# MoSnS4 (Imma): adjusting the pressure to match a given density

The task: find the pressure at which MoSnS4 (Imma) has a density of 4.33 g/cm³, give or take 0.01 g/cm³. Each trial is a SevenNet-0 calculation run in SevenNet. For this exercise, a calculation can be done at 0, 0.5, 1 and 1.5 GPa, but not in between or beyond these values.

As a starting point we take 0 GPa, which gives 4.19 g/cm³.

With the result too low, we use a piece of physics: pressure raises the density. That puts the next setting at 1 GPa, and the calculation gives 4.34 g/cm³. The result falls within the tolerance, so the search is finished after two runs.